I want to find the share of Bi replaced by Sb at which LiInBi8Te14 (P2/m) has a formation energy of −0.3040 eV/atom, to within 0.0040 eV/atom. The runs use MACE-MPA-0+D3(BJ) in MACE. For reference, the settings that can be run are 0, 12.5, 50 and 87.5 %. Values in between cannot be computed directly.

I start at 87.5 %, which gives −0.2226 eV/atom. The value from the first run, taken at an end of the range, was too high. The settings left to try all lie on the same side of it. Of these, 50 % is next, with a result of −0.2517 eV/atom. The direction was right, the step too short. At 12.5 % the value is −0.2952 eV/atom. Linearly, the last two runs point to about 5 %. The run at 0 %, as close as the settings allow, gives −0.3057 eV/atom. This meets the target of −0.3040 eV/atom within the tolerance, which ends the search.